# Ba2NaLiAs2 (P-62m): setting the minimum direct gap through the choice of biaxial strain in the (10-10) plane

The question is at which biaxial strain in the (10-10) plane the minimum direct gap of Ba2NaLiAs2 (P-62m) reaches 0.768 eV, within 0.010 eV. I approached it with PBE calculations in GPAW. Runs are possible at -3, -1.5, 0, +1.5 and +3 % and at no other settings.

At 0 %, the calculation gives 0.685 eV. This falls short of the target. To find out which direction raises it, a second run at +1.5 % was made, giving 0.730 eV. Linearly, the target would be reached at about +2.8 %. The nearest setting available is +3 %, and it yields 0.761 eV. This agrees with 0.768 eV within the tolerance, so no further runs are needed.

All of the runs discussed so far are collected in the following table, in the sequence in which they were performed.

```
strain (%),minimum direct gap (eV)
0,0.685
1.5,0.730
3,0.761
```